Finding the biaxial strain in the (010) plane at which MnB (Cmcm) attains a chosen mean nearest-neighbour distance

I sought the biaxial strain in the (010) plane at which the mean nearest-neighbour distance of MnB (Cmcm) reaches 1.9492 Å within 0.0020 Å, using PBEsol calculations in the unnamed code. Calculations can be carried out only at the following settings: -1.6, -0.8, 0, +0.8 and +1.6 %.

I began at 0 % and obtained 1.9703 Å.

The value obtained so far was too high. Since stretching a crystal usually moves its atoms apart, I chose -0.8 % as the next setting, which gave 1.9593 Å.

From a linear estimate through the last two points, the target should lie at roughly -1.53 %. I chose -1.6 % as the nearest available setting, which gave 1.9484 Å.

The result agrees with the target within the tolerance, and the search was complete after three runs.